One candidate at a time, LDA calculations in SIESTA 5.4.2 give the density of states near the Fermi level of 10 films that contain titanium, with the aim of reaching 0.51 states/eV per atom within 0.03 states/eV per atom.

Earlier calculations give the following mean nearest-neighbour distance for each of the candidates.

| candidate | crystal structure | film | mean nearest-neighbour distance (Å) |
|---|---|---|---|
| TiN(110) | rock salt | 10.4 Å | 2.034 |
| TiTaNi2Si4(100) | – | 8 Å, Ta at the surface | 2.374 |
| TiAuPt2(110) | – | 8 Å, Ti at the surface | 2.676 |
| Ti3Sn(0001) | – | 7 Å, Sn at the surface | 2.809 |
| Ti2Cr3Mo5(010) | – | 11 Å, Ti at the surface | 2.565 |
| Ti2NbN3(001) | I4/mmm | 12.8 Å | 2.067 |
| TiNbMo2(010) | Imm2 | 4.4 Å | 2.553 |
| Ti2Zn(001) | – | 11 Å, Ti at the surface | 2.666 |
| Ti2RhRu(110) | – | 9 Å, Rh at the surface | 2.569 |
| Ti2Al3Pt3(111) | – | 9 Å, Pt at the surface | 2.606 |

The search is guided by earlier results for films that contain titanium, in which those with a larger mean nearest-neighbour distance mostly also have a higher density of states near the Fermi level.

The first result is that of Ti2Cr3Mo5(010): 0.86 states/eV per atom.

The result lies above the target. The next candidate therefore has a smaller mean nearest-neighbour distance: TiTaNi2Si4(100), at 2.374 Å, which gives 0.50 states/eV per atom.

With this, the search has found the crystal it was looking for after two runs.